# Nb2AsP (Imm2): adjusting strain along [100] under uniaxial stress to reach a wanted volume per atom

The aim here is a volume per atom of 16.897 Å³ for Nb2AsP (Imm2), accurate to 0.006 Å³, and the setting to vary is the strain along [100] under uniaxial stress. All runs use PBE in Quantum ESPRESSO. We should keep in mind that runs can only be made at the following settings: -1, -0.5, 0, +0.5 and +1 %.

The first calculation is done at 0 %. It gives 16.866 Å³. The value so far is too low. Since stretching a crystal usually gives it more volume, the next setting should lie on the side this indicates, and so we take +1 %, which gives 16.928 Å³. Treating the last two runs as lying on a straight line, the target falls at about +0.50 %. At +0.5 %, the nearest available setting, we find 16.897 Å³. With this the target of 16.897 Å³ is reached within the tolerance, and the search ends after three runs.